# Screening crystals that contain hafnium by volume per atom

Our goal is a volume per atom of 10.8 Å³, within 0.2 Å³, among 8 crystals that contain hafnium. We compute the volume per atom of one candidate after another with HISS in the unnamed code. We already know the mean atomic mass of every candidate, as the table shows.

```
candidate            mean atomic mass (u)
HfO2 (P4_2/nmc)                        70
Hf4C3N (Pm-3m)                         96
Hf2N (Pnnm)                           124
HfW2 (cubic Laves)                    182
HfMo2 (cubic Laves)                   123
HfSiC2 (P-4m2)                         58
Ba2HfTiO6 (P4/mmm)                     60
HfN (NiAs type)                        96
```

Earlier results on crystals that contain hafnium point to a trend: where the mean atomic mass is higher, the volume per atom is mostly larger. This trend guides the choice. For Hf4C3N, our first candidate, the volume per atom is 12.2 Å³. Too high. A lower mean atomic mass should help, so we try HfO2 (70 u) and get 10.9 Å³. This crystal meets the requirement, and we end the search.